### Locating a prescribed transverse speed of sound within crystals that contain germanium

This search runs through 15 crystals that contain germanium one at a time, calculating the transverse speed of sound with PET-OMat-S in UPET, until one gives 1.8 km/s within 0.1 km/s.

The following table gives the mean atomic mass of each candidate, known before the search.

| candidate | mean atomic mass (u) |
|---|---|
| Ge3SnSe4 (Cmmm) | 81.56 |
| PdPtSiGe (Pm) | 100.55 |
| Si3Ge4SnC8 (Fmm2) | 36.85 |
| PtGeO2 (R-3m) | 74.93 |
| ZnRhIrGe (F-43m) | 108.28 |
| Mn3Ru3Ge2 (Amm2) | 76.66 |
| LiAlGe (P4/nmm) | 35.52 |
| GeSn3C2 (Imm2) | 75.46 |
| Si3Ge8C (Pm) | 56.44 |
| TlGeI3 (P2_1/m) | 131.54 |
| ZrWSi2Ge2 (C2) | 79.42 |
| Si2Ge3SnN8 (Pm) | 36.06 |
| Be2GeSnAs4 (I-4) | 63.63 |
| Zr4Ir7Ge6 (Im-3m) | 126.25 |
| BaCuGe3 (I4mm) | 83.75 |

The search is guided by earlier results for crystals that contain germanium, in which a higher mean atomic mass mostly came with a lower transverse speed of sound.

Run 1: Mn3Ru3Ge2, with a transverse speed of sound of 2.5 km/s. Too high. A crystal with a higher mean atomic mass is chosen, PdPtSiGe (100.55 u), and gives 2.2 km/s. The result exceeds the target. Next comes ZnRhIrGe, whose mean atomic mass is higher at 108.28 u. Result: 1.9 km/s. With this result inside the tolerance, the crystal is identified and the search is complete after three runs.